The task is to find which of 9 crystals that contain aluminium has a refractive index of 2.56, within 0.02. The refractive index is calculated for one candidate at a time, with PBEsol in VASP 6.6.1.

Earlier calculations provide the band gap for each of the candidates, which we collect in the table below.

```json
[
  {"candidate": "Cs2AlAgF6", "structure": "Fm-3m", "band gap (eV)": 3.356},
  {"candidate": "NbAlO4", "structure": "P2/c", "band gap (eV)": 3.223},
  {"candidate": "AlGa2AsP2", "structure": "I-4m2", "band gap (eV)": 1.337},
  {"candidate": "GaAl3N4", "structure": "P-43m", "band gap (eV)": 3.311},
  {"candidate": "Al2InB3N6", "structure": "P31m", "band gap (eV)": 3.077},
  {"candidate": "AlCuS2", "structure": "R-3m", "band gap (eV)": 1.341},
  {"candidate": "AlBN2", "structure": "Pmn2_1", "band gap (eV)": 4.004},
  {"candidate": "LuTa2AlO8", "structure": "Immm", "band gap (eV)": 2.472},
  {"candidate": "TaAlPb2O6", "structure": "P4/mmm", "band gap (eV)": 1.414}
]
```

Earlier results for crystals that contain aluminium show that those with a larger band gap mostly have a lower refractive index, and we use this to guide the choice of the next candidate.

For the first candidate, Cs2AlAgF6, the calculation gives 1.61.

As this falls short, the next choice is AlGa2AsP2, whose band gap of 1.337 eV is smaller, and its result is 3.25.

On a straight line through the last two points, the target corresponds to a band gap of about 2.186 eV. We therefore take LuTa2AlO8, whose band gap of 2.472 eV is the closest left, and obtain 2.21.

That is too low, so the next candidate should have a smaller band gap: TaAlPb2O6, with 1.414 eV, which gives 2.60.

After four runs, the search stops without finding the crystal it was meant to find. The rule behind the search and the values obtained so far place the wanted band gap between 1.414 eV and 2.472 eV, but no remaining candidate has a band gap in that range. Of the crystals computed, TaAlPb2O6 came closest, with 2.60.